Goal: among 13 crystals of four elements, find one with a band gap of 5.1 eV (tolerance 0.2 eV). Each candidate is calculated separately in GPAW at the r2SCAN level. Before these calculations, all structures had been relaxed using PBE.

For each candidate the table gives the mean atomic mass, which is known beforehand.

| candidate | mean atomic mass (u) |
|---|---|
| AlGaInAs3 (P3m1) | 72.72 |
| LiTa2AuO6 (R3) | 66.18 |
| K2Au2I3Br3 (Fmm2) | 109.25 |
| MgZnAl4O8 (F-43m) | 23.26 |
| Ba3Ti2SnO9 (P4/mmm) | 51.36 |
| Ga4Sb2AsP (Cm) | 78.54 |
| AlFeSbN (P3m1) | 54.65 |
| Li2MgC2O6 (R-3) | 14.38 |
| AlGaAsN (P3m1) | 46.41 |
| Cs2CdHgF6 (Fm-3m) | 69.28 |
| K6CrIrF12 (R-3m) | 35.34 |
| Al2GaInP4 (Pm) | 45.30 |
| Li6MoSiO8 (Pm) | 18.35 |

Among crystals of four elements, a higher mean atomic mass mostly goes with a smaller band gap, according to earlier results. The choice follows this.

The first calculation, for AlFeSbN, gives 0.0 eV. The result lies below the target. The next candidate therefore has a lower mean atomic mass: Li6MoSiO8, at 18.35 u, which gives 2.9 eV. The result is below target. Next comes Li2MgC2O6, whose mean atomic mass is lower at 14.38 u, and it gives 5.2 eV. Match found. The search ends with this crystal.